I wanted to know at which share of B replaced by C the lattice parameter b of ThTiB4 (Cmmm) reaches 9.564 Å, within 0.004 Å. I answered this with calculations using PET-MAD-S 1.6 in UPET. The answer has to come from runs at 0, 3.12, 6.25 and 12.5 %, as I cannot run at any other setting.

I started at 0 %, which gives 9.639 Å.
My first run used a setting at one end of the range, and its value came out too high. That leaves only the settings on one side, so I ran 3.12 % next. It gives 9.615 Å.
Drawing a straight line through the last two points puts the target at about 9.8 %. At 12.5 %, the closest available setting, the result is 9.564 Å.
This is within the tolerance, so I ended the search here.

All runs are collected in the following table in the order in which they were carried out.

| share replaced (%) | b (Å) |
|---|---|
| 0 | 9.639 |
| 3.12 | 9.615 |
| 12.5 | 9.564 |